Which of 12 crystals that contain lanthanum has a volume per atom of 13.04 Å³, within 0.60 Å³? We calculate the volume per atom one candidate at a time with PBEsol in VASP. Known values of mean atomic mass for all candidates:

| candidate | structure | mean atomic mass (u) |
|---|---|---|
| LiLa | CsCl type | 72.9 |
| La2Ti3PdO10 | I-4m2 | 43.0 |
| LaTiO3 | cubic perovskite | 47.0 |
| CsLaSi4 | C222_1 | 64.0 |
| LaZrHf2 | Pmm2 | 146.8 |
| CaLa2CrO6 | R-3 | 46.6 |
| La2Al2GaAs | Imm2 | 79.4 |
| LaHfCoAu | Amm2 | 143.3 |
| La4Zr3O12 | R-3 | 53.8 |
| La2InNi2 | P4/mbm | 102.0 |
| La6ZnSiC2 | P4/mmm | 95.1 |
| LaGdNi4 | F-43m | 88.5 |

The choice is guided by earlier results for crystals that contain lanthanum: where the mean atomic mass is higher, the volume per atom is mostly larger as well. First up is LaTiO3: 11.93 Å³. With the result too low, we turn to CsLaSi4, which has a higher mean atomic mass (64.0 u). Result: 23.84 Å³. Above target, so we choose a lower mean atomic mass. La4Zr3O12 (53.8 u) gives 13.51 Å³. That matches the target of 13.04 Å³, and the search among crystals stops here.